## Searching crystals of three elements for a chosen maximum zone-centre phonon frequency without LO shift

Which of 12 crystals of three elements gives a maximum zone-centre phonon frequency without LO shift of 747 cm⁻¹? We accept results within 20 cm⁻¹. Calculations use PET-MAD-S 1.6 in UPET, one candidate at a time. The volume per atom of every candidate is already known from earlier calculations. Here they are.

```json
[
  {"candidate": "Ba2SrS3", "structure": "Immm", "volume per atom (Å³)": 31.3},
  {"candidate": "HfNbN2", "structure": "Pmm2", "volume per atom (Å³)": 11.3},
  {"candidate": "LaGa3Ag", "structure": "I-4m2", "volume per atom (Å³)": 20.3},
  {"candidate": "Al4SeS3", "structure": "Pm", "volume per atom (Å³)": 23.9},
  {"candidate": "CaPbF4", "structure": "P4/mmm", "volume per atom (Å³)": 15.4},
  {"candidate": "WMoO6", "structure": "P2_1", "volume per atom (Å³)": 13.7},
  {"candidate": "MgCuSb", "structure": "P6_3/mmc", "volume per atom (Å³)": 20.5},
  {"candidate": "Mg3ZnSe4", "structure": "R-3m", "volume per atom (Å³)": 20.1},
  {"candidate": "MgHf3N4", "structure": "Pm-3m", "volume per atom (Å³)": 11.3},
  {"candidate": "Al3Ga3Cd2", "structure": "P-4m2", "volume per atom (Å³)": 18.2},
  {"candidate": "Sc3AlN4", "structure": "P4/mmm", "volume per atom (Å³)": 10.6},
  {"candidate": "AlMo6Sn", "structure": "Pm-3", "volume per atom (Å³)": 15.9}
]
```

For crystals of three elements, earlier results link volume per atom and maximum zone-centre phonon frequency without LO shift. As the volume per atom rises, the maximum zone-centre phonon frequency without LO shift usually falls. The choice follows that link. For Ba2SrS3, the first candidate, we get 213 cm⁻¹. Too low. We move to a smaller volume per atom and try Mg3ZnSe4 (20.1 Å³). The result is 336 cm⁻¹. The value falls short. Sc3AlN4 has a smaller volume per atom, namely 10.6 Å³. We calculate it and get 757 cm⁻¹. This is the crystal the search was after. It took three runs to find it.